**Looking through films with (001) faces for the right net spin moment per atom**

Among 10 films with (001) faces, I'm looking for one whose net spin moment per atom comes to 1.087 μB, within 0.040 μB. Method: PBEsol in SIESTA 5.4.2, one candidate per run.

From earlier calculations, the density of states near the Fermi level of each candidate is already known:

| candidate | crystal structure | film | DOS within 0.2 eV of the Fermi level (states/eV per atom) |
|---|---|---|---|
| CoS2(001) | Pa-3 | 10.8 Å | 0.54 |
| CoCu2(001) | I4/mmm | 11.0 Å | 0.90 |
| FeB(001) | Pnma | 7.9 Å | 0.65 |
| Sr2CrO4(001) | I4/mmm | 6.4 Å | 0.42 |
| VO2(001) | rutile | 5.6 Å | 0.49 |
| CoRh(001) | C2/m | 17.3 Å | 1.59 |
| Fe2CoNi(001) | Cmcm | 8.1 Å | 0.82 |
| Co2Ni2Cu(001) | Immm | 12.4 Å | 1.12 |
| Fe2MoB4(001) | Immm | 6.3 Å | 0.54 |
| NbVSe4(001) | P2_1/c | 11.5 Å | 0.58 |

For films with (001) faces, previous results show the net spin moment per atom is mostly larger where the density of states near the Fermi level is higher. We use this to pick the next candidate. I started with VO2(001), which gives a net spin moment per atom of 0.330 μB. The result is below the target, so the next candidate should have a higher density of states near the Fermi level. CoCu2(001) has 0.90 states/eV per atom and comes out at 0.534 μB. That's too low, so next is a crystal with a higher density of states near the Fermi level: Co2Ni2Cu(001), at 1.12 states/eV per atom. It gives 0.927 μB. Too low. Going to a higher density of states near the Fermi level, I picked CoRh(001) (1.59 states/eV per atom), which gives 1.083 μB. That is the one. Finished after four runs.